Goal: find the strain along [11-20] under uniaxial stress at which the transverse strain of Hg2TeSe (P3m1) is 0.8 %, give or take 0.1 %. The calculations are done with LDA in CP2K. Runs can only be done at the following settings: -2.4, -1.2, +1.2 and +2.4 %.

The first run, at -1.2 %, gives 0.4 %.

The value so far is too low. Since a crystal that is stretched in one direction usually shrinks across it, the next setting to try is -2.4 %, and it gives 0.9 %.

This is close enough to 0.8 %: -2.4 % gives 0.9 %. That makes two runs altogether.